The goal is a minimum direct gap of 0.850 eV for CrSe2 (P6_3/mmc), within 0.010 eV. The setting varied is the biaxial strain in the (0001) plane. Calculations use LDA in CP2K 2026.2. The available settings are limited to -2, -1, 0, +1 and +2 %.

The first run is at 0 %. It gives 0.779 eV. Since the value is too low, the setting has to change. Which way to change it is unknown after one run. The run at +2 % gives 0.696 eV. Fitting a straight line to the last two runs gives an estimate of -1.7 %. The run is made at -2 %, the nearest available setting. The result is 0.880 eV. The linear estimate through the two latest points is -1.3 %. Rounded to an available setting, this is -1 %. The calculation there gives 0.827 eV. No available setting meets the tolerance. The neighbouring settings -2 % and -1 % give results on either side of 0.850 eV. Of the two, -1 % comes closest, with 0.827 eV. Linear interpolation places the target near -1.4 %.

Each run of the workflow has one row in the table below. The rows keep the order of the runs.

```
strain (%)  minimum direct gap (eV)
0                             0.779
2                             0.696
-2                            0.880
-1                            0.827
```